We seek the share of N replaced by C at which YAl2InN4 (P-42m) has a gap between filled and empty levels of 0.31 eV, within 0.05 eV. The calculations use PBEsol in the unnamed code. The available settings are 0, 6.25, 12.5 and 25 %. No others can be used.

We start at 6.25 %. The result is 0.77 eV. The result exceeds the target. We need a second point to see the trend. At 0 %, the value is 1.31 eV.

A linear estimate puts the target at about 11.6 %. The closest setting we can use is 12.5 %. This yields 0.66 eV. Draw a straight line through the last two points. It meets the target near 19.2 %. At 25 %, the closest setting, we get 0.31 eV. That lies within the tolerance. The search took four runs.